# Pressure required for a target mean nearest-neighbour distance in SnSb (P6/mmm)

This memo describes a search for the pressure at which SnSb (P6/mmm) has a mean nearest-neighbour distance of 3.001 Å, within 0.008 Å. Each run is a calculation with r2SCAN in VASP. Only the settings 0, 1.5, 3 and 6 GPa can be used for the calculations.

A first run at 0 GPa gives 3.080 Å.

So far the result is too high. It is known that pressure usually brings the atoms closer together, and this points to 1.5 GPa as the next setting. That run gives 3.050 Å.

A straight line through the last two runs reaches the target at about 3.9 GPa. The nearest available setting is 3 GPa, which gives 3.023 Å.

The result moved toward the target but did not reach it. Continuing in the same direction, the run at 6 GPa gives 2.981 Å.

The search ends without a setting inside the tolerance. Settings 3 GPa and 6 GPa are neighbours, and their results bracket 3.001 Å without either falling within range. Of the two, 6 GPa comes closest with 2.981 Å. Interpolating linearly between them puts the target at about 4.6 GPa.